The aim is to find, among 8 crystals that contain tellurium, one with a density of states near the Fermi level of 0.72 states/eV per atom, give or take 0.01 states/eV per atom. Candidates are calculated one by one with PBE in PySCF 2.15.1. Before these calculations, the crystal structures were relaxed with PBE+D3(BJ). The table below gives the known mean atomic mass of each candidate.

| candidate | mean atomic mass (u) |
|---|---|
| ReMoTe3S (P3m1) | 116.17 |
| NbTeS (R3m) | 84.19 |
| ReWTe2Se2 (P-6m2) | 130.53 |
| ZrTeSe (P3m1) | 99.27 |
| PtSnTe4 (P2/m) | 137.36 |
| NbWTeS3 (P3m1) | 83.42 |
| NbWTe2S2 (P3m1) | 99.34 |
| ReWTe3S (P3m1) | 130.82 |

The choice is guided by a trend seen earlier for crystals that contain tellurium: those with a higher mean atomic mass tend to have a lower density of states near the Fermi level. We start with ZrTeSe. Its density of states near the Fermi level comes out at 0.25 states/eV per atom. Below target. Next is NbWTeS3, chosen for its lower mean atomic mass (83.42 u), and it gives 0.72 states/eV per atom. This is the crystal we were looking for, found after two runs.